Screening crystals that contain potassium by formation energy

Which of the 12 crystals that contain potassium has a formation energy of -1.53 eV/atom, within 0.10 eV/atom, is found by calculating candidates in turn with PBEsol in VASP 6.6.1. The table gives the mean nearest-neighbour distance of the candidates, taken from earlier calculations.

```
candidate         structure  mean nearest-neighbour distance (Å)
KTlI2                 P-3m1                                3.479
K2TiCoO4               Pmm2                                2.066
K2NaAs             P6_3/mmc                                3.254
KAg3Cl4               Pm-3m                                2.807
RbKZrF6               P-3m1                                2.190
K2InAgBr6             Fm-3m                                2.914
RbKPt2O3               R-3m                                2.294
Rb2KNb3O9              P3m1                                2.073
KBi2            cubic Laves                                3.534
CsKCd2Cl6             Fm-3m                                2.807
K2LiBiCl6            P4/mmm                                2.753
KBaF3      cubic perovskite                                2.507
```

Among crystals that contain potassium, a larger mean nearest-neighbour distance has mostly gone with a higher formation energy in earlier results. The search uses this as a guide.

For KTlI2, the first candidate, the calculated formation energy is -1.16 eV/atom.

The last result is too high, so the next candidate has a smaller mean nearest-neighbour distance: K2NaAs, with 3.254 Å. It gives -0.37 eV/atom.

The rule of thumb fails for K2NaAs, whose result moved away from the target. So the mean nearest-neighbour distance is not sufficient as a guide, and the search proceeds. Since the value exceeds the target, we move to a smaller mean nearest-neighbour distance and take K2LiBiCl6, whose mean nearest-neighbour distance is 2.753 Å. The result is -1.53 eV/atom.

This crystal meets the target -1.53 eV/atom within the tolerance, so it is the one sought. The search ends after three runs.